### Screening films with (100) faces that contain silicon for a target work function

To find which of 10 films with (100) faces that contain silicon has a work function of 4.4 eV within 0.1 eV, I calculated the work function for one candidate at a time with PBEsol in the unnamed plane-wave code. For each candidate, the mean nearest-neighbour distance is known from earlier work. The table lists them.

```
candidate        crystal structure    film  mean nearest-neighbour distance (Å)
ZrHfSi2(100)                P2_1/c  12.2 Å                               2.5434
NiPtSi(100)                  I-4m2   9.7 Å                               2.3391
CaCo2Si2(100)               I4/mmm   9.6 Å                               2.3712
TaW2Si6(100)                  C2/m   4.0 Å                               2.4270
TiTaSi2Ge2(100)                 C2   8.5 Å                               2.5551
CoNiIrSi6(100)                Imm2   5.7 Å                               2.3042
CoIrSiGe(100)                 P2_1   4.6 Å                               2.3913
HfTiSi3Ge(100)                  C2   8.6 Å                               2.5604
Ni4SiGe(100)                Pmn2_1   7.5 Å                               2.3353
PdSi(100)                     Pnma   5.5 Å                               2.3922
```

For films with (100) faces that contain silicon, previous results suggest that the mean nearest-neighbour distance and the work function tend to move in opposite directions. So a candidate with a larger mean nearest-neighbour distance is likely to have a smaller work function.

1. First up is Ni4SiGe(100), with a work function of 5.0 eV.
2. That is too high, so the next candidate should have a larger mean nearest-neighbour distance: ZrHfSi2(100), with 2.5434 Å. It gives 4.4 eV.

So this crystal is the one, found after two runs.